We look for a net spin moment per atom of 0.6 μB, within 0.1 μB, among 12 films that contain cobalt. The candidates are calculated one after the other with LDA, run in VASP. Before these calculations, each structure had been relaxed with PBE. For every candidate, the density of states near the Fermi level is already known from earlier calculations. Here they are.

| candidate | crystal structure | film | DOS within 0.2 eV of the Fermi level (states/eV per atom) |
|---|---|---|---|
| Fe2CoPt(010) | Immm | 8.5 Å | 1.13 |
| AlCo(100) | – | 8 Å, Al at the surface | 1.10 |
| BaCoNiAs2(100) | I-4m2 | 8.1 Å | 0.74 |
| Co2Rh3Ir(100) | – | 13 Å, Co at the surface | 1.45 |
| MnCo2Ni(110) | Pmm2 | 8.2 Å | 1.57 |
| FeCoNi2B2(110) | Fmm2 | 7.3 Å | 1.00 |
| Co3Ni2Si5(110) | – | 10 Å, Ni at the surface | 0.78 |
| CaCo2As2(101) | I4/mmm | 11.2 Å | 0.82 |
| LaCoSi(100) | P4/nmm | 10.1 Å | 0.60 |
| Al2Co3Si(100) | – | 8 Å, Si at the surface | 1.10 |
| CoSi(110) | – | 10 Å, Co at the surface | 0.79 |
| MnCoS2(11-20) | R-3m | 5.3 Å | 0.95 |

In earlier results for films that contain cobalt, crystals with a higher density of states near the Fermi level mostly show a larger net spin moment per atom. The choice of candidate follows this trend. The search opens with Fe2CoPt(010), whose net spin moment per atom turns out to be 1.9 μB. That is too high, so next we pick a crystal with a lower density of states near the Fermi level: LaCoSi(100), at 0.60 states/eV per atom. It gives 0.0 μB. Following the straight line through the last two results leads to a density of states near the Fermi level near 0.77 states/eV per atom. The best match left is Co3Ni2Si5(110), at 0.78 states/eV per atom. Its value is 0.0 μB. The result falls short of the target. So we look for a higher density of states near the Fermi level and take FeCoNi2B2(110), with 1.00 states/eV per atom. Its result is 0.6 μB. That value is near enough to the target, and we stop here with this crystal.